**Biaxial strain in the (100) plane as a control on the volume per atom of Sr2TaInO6 (C2/m)**

I now ask what biaxial strain in the (100) plane brings the volume per atom of Sr2TaInO6 (C2/m) to 13.849 Å³, allowing a tolerance of 0.030 Å³. To find out, I carried out a series of PBE calculations in GPAW. The available data are limited to the settings 0, +1, +2 and +3 %.

The first run, at +2 %, gives 14.187 Å³. The search has so far produced a value that is too high. As stretching a crystal usually gives it more volume, the setting to try next is +1 %. Its result is 14.005 Å³. The straight line through the previous two results meets the target near +0.1 %. I chose 0 % as the closest setting and obtained 13.830 Å³. The result falls within the tolerance, and three runs were enough to reach it.